Screening crystals of space group P-3m1 that contain nickel for a given density

A density of 6.126 g/cm³, within 0.200 g/cm³, is the target. The 13 candidates are crystals of space group P-3m1 that contain nickel, and each is calculated individually with SevenNet-0 in SevenNet 0.13.0. The candidates and their known mean atomic masses are listed below.

| candidate | mean atomic mass (u) |
|---|---|
| Al6CoNi2 | 37.6 |
| NaLiNi4O6 | 30.1 |
| Fe3Co2Ni | 57.3 |
| Ni2IrSi6 | 53.1 |
| CoNiAsP | 55.9 |
| CoNi2Si6 | 38.3 |
| Fe2Ni9Pt | 69.6 |
| NiPdSn2 | 100.6 |
| NiPd | 82.6 |
| Fe8Ni3Cu | 57.2 |
| Al2Ni | 37.6 |
| Li2CoNiO4 | 24.4 |
| Be2AlNi3 | 36.8 |

For crystals of space group P-3m1 that contain nickel, earlier results link mean atomic mass and density. Those with a higher mean atomic mass mostly have a higher density. This relation guides the choice. The first candidate, Al2Ni, gives 4.517 g/cm³. A result that is too low calls for a higher mean atomic mass. The candidate Ni2IrSi6 has 53.1 u. It yields 6.257 g/cm³. This crystal is therefore the one that was sought.